Among 12 crystals that contain lanthanum, I wanted to find one with a formation energy of -3.415 eV/atom, allowing 0.100 eV/atom. Rather than calculating all of them, I computed the formation energy with PBE in VASP for one candidate after another.

The table below gives the mean nearest-neighbour distance for each candidate, as obtained in earlier calculations.

| candidate | structure | mean nearest-neighbour distance (Å) |
|---|---|---|
| Ba2LaSbO6 | R-3 | 2.21 |
| LaY3Al8 | I-42d | 2.94 |
| LaLuY2N3F3 | Pm | 2.29 |
| LaGd3S6 | P3m1 | 2.79 |
| LaSn2PbO6 | R32 | 2.22 |
| La3AlGa2O9 | P-3m1 | 2.09 |
| LaAlAu | P6_3/mmc | 2.89 |
| LaLu2NbO7 | Cmcm | 2.09 |
| La5Sb3 | P6_3/mcm | 3.26 |
| La2MnAl8 | P4/mmm | 2.86 |
| CaLa2Zr | P-3m1 | 3.44 |
| La2CuSi | P4/mmm | 3.18 |

In earlier results for crystals that contain lanthanum, the mean nearest-neighbour distance and the formation energy have mostly risen together, a larger mean nearest-neighbour distance going with a higher formation energy. I follow this trend in picking the next candidate.

The first candidate is LaLuY2N3F3, with a formation energy of -2.488 eV/atom.

Since the value exceeds the target, the next candidate should have a smaller mean nearest-neighbour distance. I chose LaLu2NbO7 (2.09 Å) and obtained -3.406 eV/atom.

This is the crystal I was looking for, so the search ends here, after two runs.